Search over strain along a shortest lattice vector under uniaxial stress for a target minimum direct gap of Bi2Te3 (single layer)

The strain along a shortest lattice vector under uniaxial stress giving a minimum direct gap of 1.15 eV ± 0.01 eV for Bi2Te3 (single layer) is sought. Runs are made with PBEsol in GPAW 26.7.0 with local orbitals. The available settings are limited to 0, +1, +2 and +3 %.

The first run is made at 0 %. Result: 1.28 eV. With the first value too high and the first setting already at the edge of the range, all remaining candidates lie on one side. The run at +1 % followed, giving 1.21 eV. The last two runs, joined by a straight line, put the target near +1.9 %. At +2 %, the nearest available setting, 1.15 eV is obtained. This is within the tolerance, and the search ends.